Search over biaxial strain in the (0001) plane for a set density of Mg3Sb2 (P-3m1)

The density of Mg3Sb2 (P-3m1) should come to 4.101 g/cm³ (tolerance 0.006 g/cm³). The biaxial strain in the (0001) plane is varied, and each setting is calculated with MACE-MPA-0+D3(BJ) in MACE. We can set up runs at -2.25, -1.5, -0.75 and 0 % and at no other setting.

At -2.25 % the result is 4.230 g/cm³. Stretching a crystal usually lowers its density. With the value too high, that points to -1.5 % as the next setting. Result: 4.187 g/cm³. A straight line through the last two runs reaches the target at about 0.00 %. The nearest available setting is 0 %, which gives 4.105 g/cm³. Close enough to 4.101 g/cm³. Stopped after three runs.